## Matching a desired minimum direct gap within crystals that contain oxygen

A crystal with a minimum direct gap of 5.746 eV, within 0.200 eV, is sought among 12 crystals that contain oxygen. One candidate at a time is calculated with G0W0@PBE in VASP 6.6.1. All crystal structures had previously been relaxed using r2SCAN. The mean atomic mass of each candidate is already known and is listed below.

| candidate | structure | mean atomic mass (u) |
|---|---|---|
| Y2SiGeO7 | Cm | 35.50 |
| AgCNO | R3m | 37.47 |
| Cd2SiGeO6 | R3 | 42.15 |
| ZnCO3 | R-3c | 25.08 |
| YNbO4 | P2_1 | 40.97 |
| SiGeO4 | Cmmm | 27.45 |
| GaAu2BiO4 | P-3m1 | 92.08 |
| LiLaV2O7 | I-4m2 | 32.70 |
| KTaO3 | cubic perovskite | 53.61 |
| HfTiO4 | Pc | 48.39 |
| YTaO4 | P2/c | 55.64 |
| SrSnB2O6 | R-3 | 32.39 |

Earlier results are available for crystals that contain oxygen. They show that the minimum direct gap mostly falls as the mean atomic mass rises, so a higher mean atomic mass points to a smaller minimum direct gap. This guides the selection. The first candidate is YNbO4, with a minimum direct gap of 4.371 eV. The value lies below the target. The next choice is SiGeO4, with a lower mean atomic mass of 27.45 u. It gives 5.700 eV. The crystal therefore meets the target. No further candidates were examined.